I wanted to find which of 12 crystals of space group Amm2 has a band gap of 1.82 eV, within 0.10 eV, calculating the band gap for one candidate at a time with WC in GPAW 26.7.0. The crystal structures were relaxed beforehand with PBEsol.

For every candidate, the mean atomic mass was known beforehand. It is listed below.

| candidate | mean atomic mass (u) |
|---|---|
| PbTiO3 | 60.6 |
| NbAlF8 | 27.2 |
| PtIr3Ru2Si3 | 117.6 |
| BaSrTi2O6 | 41.7 |
| Ta3NbO10 | 56.8 |
| Au3Pd3Sn2 | 143.4 |
| VPb2AsO6 | 63.6 |
| VPb2BiO6 | 77.0 |
| AlGa2In3N6 | 49.6 |
| AlGa3SbAsP2 | 61.8 |
| ScNbPb2O6 | 64.8 |
| VPb2SbO6 | 68.3 |

For crystals of space group Amm2, earlier results show that a higher mean atomic mass mostly goes with a smaller band gap, and I choose the next candidate on that basis.

I started with Ta3NbO10 and obtained 2.46 eV. Since the value exceeds the target, I took VPb2BiO6, whose mean atomic mass is higher at 77.0 u. The result was 1.23 eV. By a linear estimate from the last two results, the target corresponds to a mean atomic mass near 67.3 u. The closest candidate left is VPb2SbO6, at 68.3 u. It gave 0.00 eV. Against the rule of thumb, VPb2SbO6 moved away from the target. Since the mean atomic mass does not decide everything, I carried on. To bring the value up, I picked PbTiO3, with a lower mean atomic mass (60.6 u), and got 1.78 eV. With this result inside the tolerance, I have found the crystal, after four runs.